Tuning the transverse strain of Si (R-3) by strain along [0001] under uniaxial stress

Find the strain along [0001] under uniaxial stress at which Si (R-3) has a transverse strain of 0.49 %, within 0.05 %. The runs use Stillinger-Weber in LAMMPS. The available settings are limited to -1, -0.5, +0.5 and +1 %.

At +0.5 %, the first run gives -0.27 %. The value is too low. We know that a crystal that is stretched in one direction usually shrinks across it, so -0.5 % is the setting to try, and it yields 0.26 %.

A straight line through the last two runs reaches the target at about -0.93 %. The nearest available setting is -1 %, which gives 0.51 %. The result meets the target 0.49 % within the tolerance, so no further run is needed.